The aim is to find the pressure at which the lattice parameter a of ScAg4 (I4/m) comes to 6.6029 Å, within 0.0090 Å, using PET-OMat-S calculations in UPET. The accessible settings are limited to 0, 2, 4, 6 and 8 GPa, and no intermediate values can be run.

The first run, at 6 GPa, gives 6.5541 Å. Physically, pressure usually shortens the lattice parameters. The value so far being too low, the next run uses 2 GPa and produces 6.6505 Å. A straight line through the last two runs reaches the target at about 4.0 GPa. The nearest available setting is 4 GPa, which gives 6.6049 Å. Here the result falls within the tolerance, which concludes the search.